Search for the volume per atom that brings the pressure of Se (fcc) to 7.6 GPa, within 0.8 GPa, using RPBE calculations in VASP. The available settings are 18.498, 19.339, 21.021, 21.861 and 22.702 Å³. No runs are possible between or beyond them.

The first calculation, at 21.021 Å³, comes out at -0.1 GPa. 19.339 Å³ next, because the value is too low and a smaller volume means a higher pressure. Result: 6.1 GPa. Still short of the target after the last step, so further in the same direction, to 18.498 Å³. Result: 10.3 GPa. Result: no setting found. 18.498 Å³ and 19.339 Å³ bracket the target of 7.6 GPa but both miss it by more than the tolerance, and no setting lies between them. Best is 19.339 Å³ (6.1 GPa). Linear estimate for the target: about 19.04 Å³.